This memo describes a search among 10 crystals of space group P4/mmm for a crystal whose volume per atom is 12.64 Å³, within 0.10 Å³. Each candidate is calculated in turn with SevenNet-l3i5 in SevenNet. Each candidate's mean atomic mass is already available and is shown in the table below.

```
candidate   mean atomic mass (u)
Mg3BN3                     17.96
ZrTiN2                     41.78
YNbPb2O6                   69.22
ZrNb2Pb3O9                 69.51
SrCaTi2O6                  31.94
Al4GaCo5                   47.23
TiZn2SiO6                  30.27
MnCu3N                     51.92
SrHf2PbO6                  74.78
Ca2Ti2O5                   28.43
```

Among crystals of space group P4/mmm, a higher mean atomic mass has mostly gone together with a larger volume per atom in earlier results, and the search uses this to choose the next candidate. First, ZrTiN2 is calculated, giving 11.09 Å³. Since the value is too low, the next choice is MnCu3N, with a higher mean atomic mass of 51.92 u. The result is 11.45 Å³. The result is below the target. We therefore move to a crystal with a higher mean atomic mass, namely YNbPb2O6 (69.22 u), which gives 15.29 Å³. After three runs, the search ends without a match. The results so far, together with the rule that guided the search, place the wanted crystal at a mean atomic mass between 51.92 u and 69.22 u. None of the remaining candidates falls in that range. The closest result was that of MnCu3N, at 11.45 Å³.